### Search among crystals of three elements for a given maximum zone-centre phonon frequency without LO shift

Which of 10 crystals of three elements has a maximum zone-centre phonon frequency without LO shift of 280.24 cm⁻¹, within 20.00 cm⁻¹? The maximum zone-centre phonon frequency without LO shift is calculated for one candidate at a time with PET-MAD-S 1.6 in UPET 0.3.1. The following table gives, for each candidate, the volume per atom as found in earlier calculations.

| candidate | structure | volume per atom (Å³) |
|---|---|---|
| CsTlI2 | P-3m1 | 50.252 |
| BaAlSn | P-6m2 | 32.486 |
| InPd2Sb | P-6m2 | 20.254 |
| Cd2Hg5S7 | R3m | 25.931 |
| CaAlAs | P3m1 | 24.349 |
| ZnHg2N2 | I4/mmm | 15.220 |
| YSc3N | Pm-3m | 19.852 |
| TaNbB2 | P-6m2 | 14.681 |
| YAlN2 | P3m1 | 14.322 |
| SiSnP2 | I-42d | 21.617 |

Earlier results for crystals of three elements show that those with a larger volume per atom mostly have a lower maximum zone-centre phonon frequency without LO shift. This guides the choice of candidate.

The first candidate is CsTlI2, with a maximum zone-centre phonon frequency without LO shift of 70.47 cm⁻¹. With the result below the target, BaAlSn follows, having a volume per atom of 32.486 Å³, which is smaller. Its result is 294.96 cm⁻¹. The result falls within the tolerance of the target, so this is the crystal being sought.